Suppose a density of 2.772 g/cm³ is required, within 0.200 g/cm³. Which of 11 crystals of space group P6/mmm provides it? We calculate candidates one at a time, using VASP with PBE.

For every candidate, the mean atomic mass is known in advance:

| candidate | mean atomic mass (u) |
|---|---|
| MgCd2O3 | 49.52 |
| Sc3B2N | 28.42 |
| KRh | 71.00 |
| Sn2TeO3 | 68.84 |
| Mg2CdO3 | 34.84 |
| InB5 | 28.14 |
| Al3N | 23.74 |
| Be2BiSb3 | 98.71 |
| Hf4Si | 148.41 |
| Bi2TeO3 | 98.93 |
| Ti2BeO3 | 25.46 |

Among crystals of space group P6/mmm, earlier results show that the density is mostly higher where the mean atomic mass is higher. This rule guides the search. The first candidate is KRh, whose density comes out as 5.652 g/cm³. To bring the value down, Al3N is calculated (mean atomic mass 23.74 u, lower): 2.211 g/cm³. Next, a linear estimate gives a mean atomic mass of about 31.44 u, and Sc3B2N, with 28.42 u, is the closest candidate left. It gives 2.727 g/cm³. Here we have found the crystal in question, and no further run is needed.